Here the search runs over 8 crystals that contain selenium: the aim is a minimum direct gap of 0.7 eV, within 0.1 eV, and each candidate is calculated on its own with LDA in VASP 6.6.1. The crystal structures had already been relaxed with HSE06+D3 before these calculations were made. For every candidate, the mean atomic mass is known in advance:

| candidate | structure | mean atomic mass (u) |
|---|---|---|
| PH2SeC8F3 | P-1 | 17.67 |
| H2SeC4N | P2_1/c | 17.88 |
| BiSe2 | C2/m | 122.31 |
| H4SeCN2 | P-42_1m | 15.38 |
| Al2Se5 | C2/m | 64.12 |
| H4SeC7 | Pbca | 13.92 |
| H6SeC8 | P2_1 | 12.07 |
| Se2C | Pnma | 56.65 |

Looking at earlier results for crystals that contain selenium, a higher mean atomic mass generally comes with a smaller minimum direct gap. This trend, limited to crystals that contain selenium, shapes the search. First up is Se2C: its minimum direct gap comes out at 2.5 eV. To bring the value down, the next choice has a higher mean atomic mass: BiSe2, at 122.31 u, giving 0.7 eV. With that result, the search has found its crystal, after two runs.